The question addressed here is which of 11 crystals of four elements reaches a minimum direct gap of 1.894 eV, with a tolerance of 0.100 eV. It is answered by calculating the minimum direct gap with HSE06@PBE in GPAW, candidate by candidate. The crystal structures had been relaxed with PBE+D3(BJ) before these calculations were performed.

The table below gives the known mean atomic mass for every candidate.

```
candidate,structure,mean atomic mass (u)
WMoTeSe3,Pmc2_1,107
Ga6In2Se5S3,P3m1,71
AlB3P2N2,Cm,19
SbAsTe2S,R3m,97
GaBPN,R3m,31
LuTlPI,R3m,134
Al2SbPO8,P222,28
MgCdSn2O4,Pm,55
Nb2BiSbCl16,C2,54
HfSb2H2O6,P-3m1,47
Ga3In3Se4S2,Cm,78
```

Earlier results for crystals of four elements show that those with a higher mean atomic mass mostly have a smaller minimum direct gap. This trend guides the choice of the next candidate. The first candidate is AlB3P2N2, whose minimum direct gap comes out as 2.892 eV. With the value too high, HfSb2H2O6 is chosen next for its higher mean atomic mass of 47 u. The calculation returns 4.724 eV. The result for HfSb2H2O6 moved away from the target, contrary to the rule of thumb, which shows that the mean atomic mass alone does not decide the outcome. The search continues. With the value too high, WMoTeSe3 is chosen next for its higher mean atomic mass of 107 u. The calculation returns 1.387 eV. From the last two results, a linear estimate suggests a mean atomic mass of about 98 u. The nearest candidate still available is SbAsTe2S, with a mean atomic mass of 97 u. It returns 0.425 eV. With SbAsTe2S, the value departs from the target rather than approaching it, so the mean atomic mass cannot be the sole guide. The search is continued. With the value too low, MgCdSn2O4 is chosen next for its lower mean atomic mass of 55 u. The calculation returns 1.951 eV. The result is within the tolerance, and the search ends with this crystal.